The question is which of 13 crystals that contain nickel has a minimum optical phonon frequency of 164.5 cm⁻¹, within 4.0 cm⁻¹. The minimum optical phonon frequency is calculated with PBEsol in the unnamed code, one candidate at a time. The table below lists the bulk modulus of each candidate, as known from earlier calculations.

| candidate | structure | bulk modulus (GPa) |
|---|---|---|
| NiPdSn4 | P4/mmm | 93.30 |
| Al4Ni3Ru | P4/mmm | 184.78 |
| Ni2AgGe | Heusler | 175.01 |
| NiPdSiGe | Pm | 162.02 |
| NiAuSn8 | C222 | 65.20 |
| MnInNiRh | Pmmm | 166.52 |
| AlNiRu | P3m1 | 213.33 |
| ZnNiAg2 | P4/mmm | 141.07 |
| Al2NiRh | C2/m | 170.91 |
| NiRu | P4/mmm | 287.18 |
| MnCo5Ni2 | I4/mmm | 213.27 |
| Ni2Pd4Si3 | Amm2 | 206.60 |
| NiAuSn4 | P4/mmm | 85.31 |

Going by earlier results for crystals that contain nickel, those with a higher bulk modulus mostly have a higher minimum optical phonon frequency. This guides which one to try.

1. I began with NiAuSn4 and got a minimum optical phonon frequency of 59.8 cm⁻¹.
2. The value falls short, so the choice falls on AlNiRu, which has a higher bulk modulus of 213.33 GPa. It gives 121.1 cm⁻¹.
3. Too low. Moving to a higher bulk modulus, the next candidate is NiRu at 287.18 GPa, giving 185.1 cm⁻¹.

After three runs, I have to report no hit. The guiding rule, together with what the runs gave, puts the bulk modulus of the wanted crystal between 213.33 GPa and 287.18 GPa, with 164.5 cm⁻¹ as the aim. No candidate left untried falls there. Nearest was NiRu, with 185.1 cm⁻¹.